### Finding the pressure that gives Cu3N (Pm-3m) a target density

This search asks at which pressure the density of Cu3N (Pm-3m) reaches 6.21 g/cm³, within 0.01 g/cm³. PBE calculations in the unnamed plane-wave code answer it. Runs exist only at the following settings: 0, 0.7, 1.5 and 3 GPa.

We start at 0 GPa and obtain 6.06 g/cm³. The current value is too low, and pressure raises the density. The search therefore continues with 1.5 GPa, where it finds 6.14 g/cm³.

The last two runs, joined by a straight line, point to about 2.81 GPa. The closest available setting, 3 GPa, gives 6.21 g/cm³. This lies within the tolerance, so the search stops.